Selecting a crystal by transverse speed of sound among crystals that contain phosphorus

Among 11 crystals that contain phosphorus, a crystal with a transverse speed of sound of 2.1 km/s, within 0.1 km/s, is sought. Each transverse speed of sound comes from a PET-MAD-S 1.6 calculation in UPET, done one candidate after another. Values of the volume per atom from earlier calculations are collected below for all candidates.

| candidate | structure | volume per atom (Å³) |
|---|---|---|
| Al2GaAs2P | P1 | 22.1 |
| Al6SbAs2P3 | Pm | 22.7 |
| K5PS4Cl2 | Amm2 | 30.5 |
| GaIn2AsP2 | P3m1 | 24.8 |
| AlGa3Bi3P | Pmm2 | 28.8 |
| In6AsP5 | P3m1 | 26.1 |
| Al2GaInSbAsP2 | Pm | 24.4 |
| Al3In3Sb2AsP3 | Amm2 | 25.9 |
| Al6PN5 | P3m1 | 11.7 |
| Ga2In3P5 | Imm2 | 23.4 |
| RbPb2PBr2 | P-6m2 | 32.3 |

In earlier results for crystals that contain phosphorus, crystals with a larger volume per atom mostly show a lower transverse speed of sound, and the candidates are chosen accordingly.

The first candidate is K5PS4Cl2, with a transverse speed of sound of 1.8 km/s.

Since the result is too low, AlGa3Bi3P is chosen for its smaller volume per atom (28.8 Å³). It gives 2.1 km/s.

This matches the target of 2.1 km/s within the tolerance, and after two runs the crystal sought has been found.